For SiGe3Sn2N8 (C2), the biaxial strain in the (001) plane is sought at which the band gap equals 2.96 eV to within 0.03 eV. The runs use PBE0@PBE in GPAW. The geometries come from an earlier relaxation with PBE. Calculations can be done at 0, +1.2, +2.4 and +3.6 % and at no other setting.

At 0 %, the first run gives 3.06 eV. A value that is too high at the outermost setting leaves a single direction open. The search therefore continues with +1.2 % and obtains 2.94 eV. With this value the target of 2.96 eV is met, and no further run is needed.